Among 11 crystals that contain selenium, we want one with an effective hole mass of 1.40 mₑ, give or take 0.01 mₑ. The calculations use GFN1-xTB in tblite and treat one candidate per run. The crystal structures were relaxed beforehand with PBE+D3(BJ), a different method from the one used for these values. The table below lists the band gap of every candidate, as known from earlier calculations.

```
candidate  structure  band gap (eV)
WMoSe3S       Pmn2_1           0.91
W2MoSeS5          Cm           1.86
W3MoSe8         Imm2           1.50
WMo3Se3S5         Cm           1.57
W4SeS7            Cm           1.94
W4Se7S            Cm           1.57
Mo2SeS3         C2/m           1.52
WMoSe3S           Cm           1.49
WMo2Se2S4         Cm           1.71
Mo4Se3S5          Pm           1.42
W3MoSe2S6         Cm           1.77
```

For crystals that contain selenium, earlier results suggest that the effective hole mass is mostly smaller when the band gap is larger. The choice of candidates follows this trend.

Our first calculation, for W3MoSe2S6, gives an effective hole mass of 1.29 mₑ. Too low, so we choose a smaller band gap. The next candidate is W4Se7S (1.57 eV), which gives 1.15 mₑ. The result for W4Se7S does not follow the rule of thumb and moves away from the target. We keep in mind that the band gap is not the only factor and go on. Since the value is too low, we pick Mo4Se3S5, whose band gap is smaller at 1.42 eV. The calculation gives 1.71 mₑ. The linear estimate from the last two results is a band gap of about 1.50 eV. We take W3MoSe8, the nearest candidate left with 1.50 eV, and obtain 1.15 mₑ. Fitting a straight line to the last two results places the target at a band gap of about 1.46 eV. WMoSe3S (Cm), at 1.49 eV, is the closest of those left, and its result is 1.41 mₑ. This crystal therefore meets the target of 1.40 mₑ, and the search is complete after five runs.